The density of 10 crystals of the Cu3Au type that contain cobalt is calculated one candidate after another with SevenNet-0 in SevenNet, until one is within 0.200 g/cm³ of 9.098 g/cm³. The table lists the mean atomic mass of the candidates, which is already available.

| candidate | mean atomic mass (u) |
|---|---|
| Co3Pd | 70.80 |
| Co3W | 90.16 |
| NbCo3 | 67.43 |
| Co3Mo | 68.19 |
| Co3Au | 93.44 |
| FeCo3 | 58.16 |
| Co3Rh | 69.93 |
| CoRh3 | 91.92 |
| Co3Pt | 92.97 |
| TiCo3 | 56.17 |

The choice was guided by earlier results for crystals of the Cu3Au type that contain cobalt, in which a higher mean atomic mass mostly comes with a higher density. For the first candidate, Co3Rh, the result is 10.011 g/cm³. Too high a value calls for a lower mean atomic mass. The next candidate, FeCo3 with 58.16 u, gives 8.625 g/cm³. The value is below the target, and NbCo3, with a higher mean atomic mass of 67.43 u, is tried next. It gives 9.213 g/cm³. The result matches the target of 9.098 g/cm³, so this is the crystal sought. The search took three runs.